# Finding the biaxial strain in the (0001) plane at which CuRhO2 (R-3m) reaches a target volume per atom

Target: a volume per atom of 12.135 Å³ for CuRhO2 (R-3m), within 0.020 Å³. Setting to vary: biaxial strain in the (0001) plane. Each value is calculated with MACE-MPA-0+D3(BJ) in MACE 0.3.16. Runs are possible only at -0.8, 0, +0.8 and +1.6 %.

We start at 0 %. The result is 11.895 Å³. We try +1.6 % next, because the value is too low and stretching a crystal usually gives it more volume. The run gives 12.140 Å³.

At +1.6 % we get 12.140 Å³. This is within the tolerance, so the search ends here after two runs. Between the runs, an interpolation puts exactly 12.135 Å³ at about +1.567 %.